For HgTe (wurtzite), the thickness of a film with (10-10) faces is sought at which the electron affinity comes to 4.29 eV, with a tolerance of 0.03 eV. Each run is a revPBE calculation in VASP. The crystal structures used in these calculations had previously been relaxed with PBEsol. Calculations are available only at 4, 8, 12 and 16 Å.

The initial run is made at 8 Å and gives 4.03 eV. This is too low, and a single run does not show which direction raises it, so a second run is made at 4 Å. It gives 3.87 eV. The direction was wrong, so the setting is changed to 12 Å on the other side. There the value is 4.29 eV. The result is close enough to 4.29 eV to lie within the tolerance, so the search stops here.